Using PBE+D3(BJ) in GPAW, the band gap is calculated candidate by candidate until one of the 17 crystals that contain caesium comes within 0.20 eV of 3.03 eV. Before these calculations, the crystal structures had been relaxed with PBEsol. Already available for all candidates is the mean atomic mass, given in this table.

```
candidate,structure,mean atomic mass (u)
Cs2AgSbBr6,Fm-3m,97.49
CsRb3Au7Sn2,R3m,154.27
CsSnBr3,cubic perovskite,98.27
Cs2GeSnI6,P4/m,121.86
Cs4Au7Sn2,R-3m,165.22
Cs2SI3Br3,R3m,102.03
CsCl,CsCl type,84.18
CsPbBr3,Pnma,115.96
Cs2LiInCl6,P4/mmm,60.03
CsPbI3,P4/mbm,144.16
Cs2AgSbF6,Fm-3m,60.94
CsPbBr3,I4/mcm,115.96
Cs4MgAs2Cl12,R-3m,59.54
Cs2HgGeCl6,Amm2,75.17
CsPH2O4,P2_1,28.74
Cs2Rb2Au7Sn2,R3m,157.92
Cs2InAuBr6,P4/mmm,105.70
```

Guided by earlier results for crystals that contain caesium, the search assumes that a higher mean atomic mass mostly means a smaller band gap.

1. A first calculation for Cs4Au7Sn2 yields a band gap of 0.00 eV.
2. That is too low, so a crystal with a lower mean atomic mass comes next: Cs2AgSbBr6, with 97.49 u. It gives 0.70 eV.
3. Too low. The search turns to Cs4MgAs2Cl12, whose mean atomic mass of 59.54 u is lower, and finds 3.15 eV.

With this result, the search has found its crystal.